We look for the biaxial strain in the (0001) plane that brings the volume per atom of Ti2Cr2AlN3 (P6_3mc) to 10.62 Å³, with a tolerance of 0.03 Å³. Each run uses PBE in VASP. You can run the calculation only at -4.5, -3, -1.5 and 0 %.

A first calculation at 0 % gives 10.86 Å³. The current value is too high. From physics we know that stretching a crystal usually gives it more volume, so -3 % is the sensible next choice. It yields 10.42 Å³. From a linear estimate, the target lies at about -1.6 %. You run the nearest setting, -1.5 %, which gives 10.64 Å³. With this result the search is complete.